At which biaxial strain in the (0001) plane does the in-plane stress of Ti (hcp) reach 2.0 GPa, to within 0.2 GPa? Calculations with PBEsol in CP2K 2026.2 answer this. No setting other than -1, -0.5, +0.5 and +1 % can be run.

At +0.5 %, the first calculation gives 1.0 GPa. So far the result is too low. It is known that more stretching needs more tensile stress. The search therefore moves to +1 %, which gives 2.0 GPa. The result is within the tolerance. The search is complete after two runs.